Calculations with r2SCAN in the unnamed code were used to find the share of Al replaced by Ga at which AlN (single layer) has a lattice parameter a of 3.10 Å, within 0.01 Å. No setting other than 0, 25, 50, 75 and 100 % is accessible to the calculations.

The first run, at 25 %, gave 3.12 Å. The result exceeded the target. A second run at 0 % was needed to see which way to move, and it gave 3.10 Å. This meets the tolerance. In total, the search required two runs.